## Adjusting the pressure to reach a wanted volume per atom in AlS (P6_3/mmc)

The task is to find the pressure that brings the volume per atom of AlS (P6_3/mmc) to 19.146 Å³, within 0.100 Å³. Each run is a calculation with HSE06+D3 in VASP. Only the settings 0, 1.5, 3 and 6 GPa are available for the calculations.

At 0 GPa, the calculation gives 22.076 Å³. The value so far is too high. We know that pressure lowers the volume per atom. This tells us which side to search. The next setting is 1.5 GPa, and it gives 20.927 Å³. The linear estimate is 3.8 GPa. Of the available settings, 3 GPa is nearest. It yields 20.211 Å³. A straight line through the last two runs reaches the target at about 5.2 GPa. The nearest available setting is 6 GPa. It gives 19.208 Å³. This lies within the tolerance, so we are done.

All runs from this exercise are collected in the following table. The order is the order of calculation.

| pressure (GPa) | volume per atom (Å³) |
|---|---|
| 0 | 22.076 |
| 1.5 | 20.927 |
| 3 | 20.211 |
| 6 | 19.208 |